A crystal with the wanted ionisation energy among films that contain yttrium

We look for a crystal among 11 films that contain yttrium with an ionisation energy of 3.54 eV, to within 0.10 eV. Each run covers one candidate, with PBE in CP2K 2026.2. Structures come from an earlier relaxation with PBEsol.

For each candidate, the band gap from earlier calculations is listed below.

```
candidate	crystal structure	film	band gap (eV)
YSc4AlN6(110)	–	9 Å, Al at the surface	0.27
Y2HfGeO7(010)	Cm	9.3 Å	3.73
YNbO4(001)	P2/c	5.3 Å	4.10
La3YO6(11-20)	P3m1	7.7 Å	2.83
LaYV2O8(100)	I-4m2	7.3 Å	3.12
YTaO4(010)	P2/c	5.4 Å	4.72
YAl2N3(110)	Cmc2_1	5.0 Å	1.78
YSc2In2N5(010)	Immm	4.7 Å	1.00
Y2Si3N4O3(100)	P-42_1m	11.4 Å	1.64
YGaO3(001)	C2/m	18.1 Å	1.72
YAlO3(11-20)	R-3c	10.5 Å	4.15
```

The choice is guided by earlier results for films that contain yttrium: there, a larger band gap mostly means a higher ionisation energy.

1. The first candidate is YAl2N3(110), with an ionisation energy of 3.40 eV.
2. The result is below the target, so the next candidate has a larger band gap. LaYV2O8(100), at 3.12 eV, gives 7.15 eV.
3. Above target. The next candidate, La3YO6(11-20), has a smaller band gap of 2.83 eV and gives 3.99 eV.

The search has ended without a match. The results so far and the search rule put the wanted band gap between 1.78 eV and 2.83 eV, but no untried candidate falls in that range. The closest result came from YAl2N3(110), with 3.40 eV.